# Finding the pressure that gives MgBi2O5 (Cmcm) a chosen density

At what pressure does MgBi2O5 (Cmcm) reach a density of 7.2 g/cm³, to within 0.1 g/cm³? Calculations with PET-MAD-S 1.6 in UPET 0.3.1 answer this. The runs are restricted to 0, 3, 6 and 9 GPa. No other settings can be used.

A first calculation at 0 GPa yields 7.0 g/cm³.

So far the result is too low, and we know that pressure raises the density. That points to 3 GPa as the next setting. It gives 7.2 g/cm³.

The result lies within the tolerance, which ends the search after two runs.